The question is at which biaxial strain in its plane the mean nearest-neighbour distance of W2TeSe3 (single layer) reaches 2.5738 Å, within 0.0009 Å. Calculations with MACE-MPA-0+D3(BJ) in MACE 0.3.16 answer it. Runs are possible only at the following settings: -2, -1, 0, +1 and +2 %.

A first run at -2 % gives 2.5559 Å. Status: the value is too low. Known relation: stretching a crystal usually moves its atoms apart. Next setting: -1 %. Result: 2.5596 Å.

The last two results define a straight line. It meets the target near +2.8 %. The next run is at +2 %, the nearest available setting, and gives 2.5734 Å. The tolerance is met. The search concludes with three runs in total.

All runs from this protocol are collected in the following table. They appear in the order of execution.

```
strain (%)  mean nearest-neighbour distance (Å)
-2                                       2.5559
-1                                       2.5596
2                                        2.5734
```